### Finding the share of Hg replaced by Sb that gives HgTe (zinc blende) a chosen distance to the site's neighbours

This section searches for the share of Hg replaced by Sb that brings the distance to the site's neighbours of HgTe (zinc blende) to 2.827 Å, to within 0.008 Å, using PBEsol calculations in VASP 6.6.1. Runs are possible at 0, 6.25, 12.5 and 25 %, and not at any setting in between.

The search starts at 12.5 %, with a result of 2.986 Å. This lies above the target. To see which way the value moves, a second run is made at 25 %, which gives 2.989 Å. The change went the wrong way. A run at 0 %, on the other side, follows and gives 2.822 Å. This meets the target of 2.827 Å within the tolerance, and no further runs are needed. By interpolation between the runs, the setting for exactly 2.827 Å is about 0.38 %.